Screening crystals of space group P2_1/m by minimum direct gap

We search 10 crystals of space group P2_1/m for one with a minimum direct gap of 3.191 eV, within 0.090 eV. Each candidate is calculated in turn with LDA in Quantum ESPRESSO 7.5. All calculations start from structures relaxed with PBE+D3(BJ).

For guidance, the table below gives the known mean atomic mass of each candidate.

```
candidate,mean atomic mass (u)
Mo2SeS3,61.2
SnSeS,76.6
Nb2O5,38.0
ZrS3,46.9
RbHO,34.2
W2Se3S,106.1
NaHO,13.3
HfS3,68.7
LiHO,8.0
CdSnO2,65.8
```

Earlier work on crystals of space group P2_1/m shows that their minimum direct gaps mostly fall as their mean atomic masses grow, so the mean atomic mass of a candidate is a fair guide to its minimum direct gap.

First we calculate Nb2O5 and obtain 2.799 eV.

Too low, so we pick a lower mean atomic mass. For RbHO, with 34.2 u, we get 3.010 eV.

The result is below the target. Next is NaHO, with a lower mean atomic mass of 13.3 u, which gives 3.191 eV.

This crystal meets the target of 3.191 eV, so the search stops after three runs.